**A search among crystals of space group R-3m for a chosen density of states near the Fermi level**

We search 12 crystals of space group R-3m for a crystal whose density of states near the Fermi level is 0.635 states/eV per atom to within 0.020 states/eV per atom. Each candidate is calculated separately with vdW-DF-cx, using SIESTA 5.4.2. Before these calculations, all structures were relaxed with a different method, PBE. We already have the mean atomic mass for each crystal, as follows.

| candidate | mean atomic mass (u) |
|---|---|
| CoRh | 80.9 |
| TaNbB2 | 73.9 |
| Al2Cu3Pt3 | 103.7 |
| Zr3NbC4 | 51.8 |
| Al2Cu3Ag3 | 71.0 |
| TaMoB2 | 74.6 |
| TiTaB2 | 62.6 |
| TaNbC2 | 74.5 |
| Al4SiC2 | 22.9 |
| TaWB2 | 96.6 |
| Al2H | 18.3 |
| Al2Cu3Ir3 | 102.7 |

Earlier results for crystals of space group R-3m show that those with a higher mean atomic mass mostly have a higher density of states near the Fermi level, and we use this to guide the choice.

Starting with TaNbC2, we obtain 0.345 states/eV per atom. The result is too low. Going to a higher mean atomic mass leads us to Al2Cu3Ir3 (mean atomic mass 102.7 u), with a result of 0.648 states/eV per atom. The result is within the tolerance, so this is the crystal we were looking for.